Density screening across crystals of two elements

Calculations with PET-OMat-S in UPET 0.3.1, done one candidate at a time, were used to find which of 15 crystals of two elements has a density of 4.92 g/cm³, within 0.60 g/cm³.

The mean atomic mass of each candidate is already known:

```
candidate            mean atomic mass (u)
CaLa (P4/mmm)                       89.49
HfIr2 (cubic Laves)                187.64
PdSe (P4_2/m)                       92.70
FeSi2 (fluorite)                    37.34
AgAs3 (Cu3Au type)                  83.16
Si2C3 (R3m)                         18.44
Ni3Ge2 (P-6m2)                      64.27
Cu7Ag (P-6m2)                       69.09
Sc5Sn3 (P6_3/mcm)                   72.61
LaMg2 (I4_1/amd)                    62.51
CoGe (zinc blende)                  65.78
Zn2Cu5 (R-3m)                       64.07
NiGe (CsCl type)                    65.66
CoIr2 (Immm)                       147.79
Ta3Pb (Pm-3n)                      187.51
```

Earlier results for crystals of two elements show that those with a higher mean atomic mass mostly have a higher density. That guides the choice here. The calculated density of LaMg2, the first candidate, is 3.68 g/cm³. Below target, so the next candidate has a higher mean atomic mass: Sc5Sn3 at 72.61 u. It gives 5.12 g/cm³. This crystal meets the target within the tolerance. Total: two runs.